The task is to find which of 13 crystals that contain phosphorus has a volume per atom of 24.394 Å³, within 0.600 Å³. The volume per atom is calculated for one candidate at a time with PBEsol in VASP.

Each candidate's mean atomic mass is known in advance. The values are:

```
candidate   structure  mean atomic mass (u)
GaIn2SbP2        P3m1                  80.5
Zr4P4C         I4/mmm                  55.6
B3AsPN             Cm                  25.4
AlIn3P4          Amm2                  61.9
AlSbAsP        Pmn2_1                  63.7
In7As2P5         Imm2                  79.2
Fe2SiP         Pmc2_1                  42.7
Al6As5P          P3m1                  47.3
Al4In2P5N          Cm                  42.2
Al2Ga2As3P      P-4m2                  56.1
Al2Ga4PN5          P1                  36.2
InB5Sb4P2        P3m1                  59.8
AlSbPN            R3m                  48.4
```

Earlier results for crystals that contain phosphorus show that those with a higher mean atomic mass mostly have a larger volume per atom. This guides which candidate to try next.

Our first calculation, for AlSbPN, gives a volume per atom of 16.400 Å³. Since the value is too low, we pick AlSbAsP, whose mean atomic mass is higher at 63.7 u. The calculation gives 24.572 Å³. This crystal therefore meets the target of 24.394 Å³, and the search is complete after two runs.